PET-OMAD-S+D3(BJ) calculations in UPET 0.3.1 locate the pressure that gives Mg2Zn5O7 (R3m) a volume per atom of 11.198 Å³, within 0.050 Å³. We can run calculations only at 0, 4, 8, 12 and 16 GPa.

The search begins at 0 GPa, which gives 11.619 Å³.

The current result is too high, and pressure lowers the volume per atom. The search therefore tries 4 GPa next and obtains 11.314 Å³.

Progress is in the right direction but insufficient, so we push on to 8 GPa. This gives 11.045 Å³.

The available settings do not include one that hits the target. Settings 4 GPa and 8 GPa are adjacent and their results enclose 11.198 Å³, but both miss the tolerance. Setting 4 GPa gives the closer value, 11.314 Å³. A straight line through the two results crosses the target at about 5.7 GPa.